In this section, the biaxial strain in the (001) plane was sought at which the density of MnSi (P2_13) reached 5.77 g/cm³ to within 0.01 g/cm³. The runs were made with MACE-MPA-0 in MACE 0.3.16. Calculations could be performed at -0.5, 0, +0.5 and +1 %, and at these settings alone.

Starting at +0.5 %, the calculation gave 5.81 g/cm³. The value obtained so far was too high. Since stretching a crystal usually lowers its density, the next run used +1 %, which gave 5.77 g/cm³. It fell within the tolerance, so the search stopped at this point.